Task: among 8 crystals of space group I4/mmm, find one with an elastic constant C12 of 67.02 GPa, within 7.00 GPa. Each candidate is calculated separately with PET-OMAD-S in UPET 0.3.1. The table below lists the volume per atom of every candidate, taken from earlier calculations.

```
candidate,volume per atom (Å³)
SrAg2Si2,19.530
CaPd2Ge2,18.365
LaScP,22.531
LaC2,16.568
Hf3BC2,12.728
Mg2HgO3,11.438
ZrV2N3,9.792
TaNi3,11.898
```

Earlier results for crystals of space group I4/mmm show that those with a larger volume per atom mostly have a lower elastic constant C12, and this guides the choice. The search begins with Hf3BC2, whose elastic constant C12 is 178.74 GPa. Since the result is too high, we pick a crystal with a larger volume per atom, namely SrAg2Si2 (19.530 Å³), and get 28.32 GPa. From a linear estimate based on the last two results, the target lies near a volume per atom of 17.780 Å³. We take CaPd2Ge2 (18.365 Å³) and get 47.39 GPa. Drawing a straight line through the last two results gives a volume per atom of about 17.166 Å³. The closest remaining candidate is LaC2, at 16.568 Å³, which gives 109.78 GPa. No untried candidate has a volume per atom between 16.568 Å³ and 18.365 Å³, which is where the results so far and the search rule place the wanted crystal. With that, the search is over after four runs. The nearest value came from CaPd2Ge2: 47.39 GPa.